The target was an electron affinity of 4.701 eV, within 0.050 eV, among 13 sheets that contain tellurium. Calculations used LAK in VASP, one candidate at a time. The calculations used structures relaxed beforehand with PBE.

Each candidate's band gap, as obtained in earlier calculations, is given in the following table.

| candidate | band gap (eV) |
|---|---|
| InTe | 1.903 |
| BiSbTeSe2 | 1.155 |
| Sc4Te3Se3 | 1.147 |
| WMoTe2S2 | 1.400 |
| WMoTe4 | 1.176 |
| Sb2Te3 | 0.925 |
| Bi2Sb2TeSe5 | 1.080 |
| Bi2Te3 | 1.360 |
| InBiTeSe2 | 0.217 |
| BiSb3Te6 | 0.983 |
| Bi4Te3S3 | 0.900 |
| Bi2Sb2Te3Se3 | 0.780 |
| Hf4Te3Se2S3 | 0.316 |

For sheets that contain tellurium, earlier results indicated that the electron affinity was mostly smaller when the band gap was larger. Candidates were picked on that basis.

The first candidate was BiSbTeSe2, with a calculated electron affinity of 4.603 eV. Since the value fell short of the target, Bi2Sb2TeSe5 was chosen for its smaller band gap of 1.080 eV. Its result was 4.707 eV. With this result inside the tolerance, the crystal was identified and no further candidates were examined. The search used two runs.